# Searching among crystals that contain silicon for a given minimum direct gap

One at a time, 8 crystals that contain silicon are calculated with LDA in GPAW until one has a minimum direct gap of 2.552 eV, within 0.100 eV. Before these calculations, all structures had been relaxed with r2SCAN.

The mean atomic mass of each candidate is already known:

```
candidate   structure  mean atomic mass (u)
ZnCuAgSiS4        I-4                  49.1
Si3Sn2           C2/m                  64.3
Si2GeSn3N8         Pm                  42.6
Si2GePbO8          C2                  38.7
Si7Sn           P-4m2                  39.4
Si3N4            P31c                  20.0
Si3Ge3N8           Cc                  29.6
SnSiO4          F-43m                  35.1
```

For crystals that contain silicon, earlier results link a higher mean atomic mass to lower values of minimum direct gap in most cases, which guides the choice of candidate.

For Si3Sn2, the first candidate, the minimum direct gap is 0.302 eV. Too low. Moving to a lower mean atomic mass, the next candidate is ZnCuAgSiS4 (49.1 u), which yields 0.992 eV. The value is too low, so SnSiO4 is tried next for its lower mean atomic mass of 35.1 u. It gives 2.862 eV. A linear estimate from the last two results points to a mean atomic mass of about 37.4 u. The nearest remaining candidate is Si2GePbO8, at 38.7 u, which gives 1.945 eV. The results so far and the rule that guided the search place the wanted mean atomic mass between 35.1 u and 38.7 u, but no untried candidate falls in that range. The closest result, after four runs, was that of SnSiO4, at 2.862 eV.